The target is an electron affinity of 2.482 eV for Al2CO (P-6m2), within 0.030 eV. The corresponding thickness of a film with (11-20) faces is located by a sequence of r2SCAN calculations in GPAW 26.7.0. Within the present scheme, calculations are possible exclusively at 3.5, 5.2, 6.9 and 8.6 Å.

Starting at 5.2 Å, the calculation returns 2.758 eV. The first result lies above the target, but the direction in which to proceed cannot be inferred from one run. At 8.6 Å, the value is 2.497 eV. The result is within the tolerance, so the search is complete after two runs.